Matching a target volume per atom within crystals of four elements

This search covers 12 crystals of four elements. It looks for a volume per atom of 16.879 Å³, within 0.900 Å³. Each run is a SevenNet-l3i5 calculation in SevenNet 0.13.0 for a single candidate. The following table gives each candidate with its mean atomic mass, known beforehand.

\begin{tabular}{lrr}
\hline
candidate & structure & mean atomic mass (u) \\
\hline
Co3RuSi3Ge & R3 & 54 \\
Al6CoCu4Ru & P2/m & 48 \\
BaZrAg2Te4 & Cmm2 & 119 \\
In2NiCu2Ag3 & R3m & 92 \\
CaSc2TiO6 & R3 & 27 \\
Y2ScGaN4 & I4/mmm & 44 \\
Ni6Ir2Si3Ge & Pm & 74 \\
HfCoNiSi2 & I-4m2 & 70 \\
CdCoSi2As2 & R3m & 63 \\
MgCdPb2Sb4 & I-4 & 130 \\
CdAg2SnS4 & Ama2 & 72 \\
MnFe3CoPd3 & P-4m2 & 75 \\
\hline
\end{tabular}

Among crystals of four elements, a higher mean atomic mass mostly goes with a larger volume per atom. Earlier results show this. The search uses it as a guide.

First, Co3RuSi3Ge is tried. Its volume per atom is 11.853 Å³. The result falls short. The search moves to a higher mean atomic mass. The candidate is CdAg2SnS4, at 72 u. The result is 25.402 Å³. Linear estimate: mean atomic mass of about 61 u. Nearest remaining candidate: CdCoSi2As2, at 63 u. Result: 17.622 Å³. The calculation for CdCoSi2As2 gives 17.622 Å³. The target is met after three runs.